Calculations with LDA in GPAW 26.7.0 are used to find the biaxial strain in the (110) plane at which the volume per atom of GeC (zinc blende) is 11.305 Å³, within 0.020 Å³. Only the settings -2.25, -1.5, -0.75 and 0 % are accessible to the calculations.

The search begins at 0 %, where the value is 11.718 Å³. The current value is too high. It is known that stretching a crystal usually gives it more volume. The search therefore moves to −0.75 %, which yields 11.578 Å³. From a linear estimate based on the last two runs, the target lies at about −2.21 %. The next run is therefore made at −2.25 %, the nearest available setting, and gives 11.306 Å³. The target, 11.305 Å³, is thus reached within the tolerance after three runs.